### Finding the right strain along the line at right angles to a shortest lattice vector under uniaxial stress for a chosen mean nearest-neighbour distance in GeSnBi4Te8 (single layer)

The aim is to find the strain along the line at right angles to a shortest lattice vector under uniaxial stress that gives GeSnBi4Te8 (single layer) a mean nearest-neighbour distance of 3.0748 Å, within 0.0005 Å. This is worked out with a series of calculations using PBE in VASP. Results can be obtained for 0, +0.75, +1.5 and +3 % and nothing in between.

To begin with, a run at 0 % gives 3.0704 Å. The value so far is too low. Since stretching a crystal usually moves its atoms apart, the next setting to try is +0.75 %, which gives 3.0732 Å. The last two runs, joined by a straight line, reach the target at roughly +1.18 %. So the next run is at +1.5 %, the nearest setting available, giving 3.0757 Å. Neither +0.75 % nor +1.5 % works. These neighbouring settings give results on either side of the target of 3.0748 Å, but both fall outside the tolerance. The best we can do is +1.5 %, which gives 3.0757 Å, while a straight line between the two results crosses the target at about +1.23 %.